At what share of Ir replaced by Co is the density of IrSi (Pnma) equal to 11.6 g/cm³, within 0.3 g/cm³? We settle this with PBEsol calculations in Quantum ESPRESSO 7.5. Calculations can be done at 0, 25, 50 and 100 % and at no other settings.

Our first calculation is at 0 %, and it gives 13.1 g/cm³.

We started at the edge of the range and landed too high. From here the search can only go one way, so we try 25 %. This gives 11.7 g/cm³.

This lands close enough to 11.6 g/cm³, and we stop.